# Screening of crystals of space group P-3m1 that contain nitrogen for a target density

The objective was a density of 4.100 g/cm³, within 0.300 g/cm³, from one of 11 crystals of space group P-3m1 that contain nitrogen. Candidates were calculated one after another in UPET with PET-OMat-S. Known values of the mean atomic mass for the candidates are tabulated below.

<table>
<tr><th>candidate</th><th>mean atomic mass (u)</th></tr>
<tr><td>GaInN2</td><td>53.14</td></tr>
<tr><td>ZrHf3Al4N8</td><td>52.92</td></tr>
<tr><td>ScGaBN3</td><td>27.92</td></tr>
<tr><td>Cr2W4CN</td><td>108.17</td></tr>
<tr><td>TiTa2CN2</td><td>74.97</td></tr>
<tr><td>Zr4Al2CN</td><td>55.61</td></tr>
<tr><td>HfNb2CN2</td><td>67.39</td></tr>
<tr><td>Mn9Cu3C2N</td><td>48.21</td></tr>
<tr><td>Mg2ZnN2</td><td>28.40</td></tr>
<tr><td>Zr3HfAl4N8</td><td>42.01</td></tr>
<tr><td>Na2MnN2</td><td>25.79</td></tr>
</table>

Earlier results for crystals of space group P-3m1 that contain nitrogen showed that those with a higher mean atomic mass mostly had a higher density. This trend was used to choose the next candidate.

The first candidate was TiTa2CN2, with a density of 11.762 g/cm³. Since the value exceeded the target, Na2MnN2 was chosen for its lower mean atomic mass of 25.79 u. The result was 3.137 g/cm³. A straight-line estimate through the two latest results pointed to a mean atomic mass near 31.28 u. Among the candidates left, Mg2ZnN2 (28.40 u) was closest. Its result was 4.057 g/cm³. This crystal satisfied the criterion, and the search was closed.